Screening crystals that contain selenium by formation energy

I searched 10 crystals that contain selenium for a formation energy of -0.522 eV/atom, allowing 0.020 eV/atom. The calculations were made with BLYP+D3(BJ) in SIESTA 5.4.2, one candidate after another.

Earlier calculations provide the volume per atom for all of the candidates, which I list here.

\begin{tabular}{lr}
\hline
candidate & volume per atom (Å³) \\
\hline
MgHg4Se5 (I-4m2) & 28.147 \\
Mg2ZnCdSe4 (P3m1) & 25.760 \\
Zn3TeSeS (Imm2) & 23.763 \\
CdSe (wurtzite) & 29.082 \\
Mg3TeSeS (Imm2) & 26.496 \\
Ga4Se3S (R3m) & 23.820 \\
In2TeSe (P-6m2) & 32.276 \\
CdSe (zinc blende) & 28.772 \\
In2SeS (R3m) & 28.129 \\
Zn5TeSe4 (I-4m2) & 24.187 \\
\hline
\end{tabular}

The search was guided by a trend seen in earlier results for crystals that contain selenium, namely that a larger volume per atom mostly comes with a higher formation energy.

The search began with Mg3TeSeS, which gave -1.352 eV/atom. That is too low, so I took a crystal with a larger volume per atom next: In2TeSe, with a volume per atom of 32.276 Å³. It gave -0.415 eV/atom. Since this exceeds the target, I turned to a crystal with a smaller volume per atom, namely CdSe (wurtzite) (29.082 Å³), and obtained -0.573 eV/atom. I regret that the search ended without finding a crystal that meets the requirement. By the rule that guided it and by the results obtained, the volume per atom of the wanted crystal should fall between 29.082 Å³ and 32.276 Å³. No untried candidate lies in that interval. Of all the crystals computed, CdSe (wurtzite) came closest, with -0.573 eV/atom.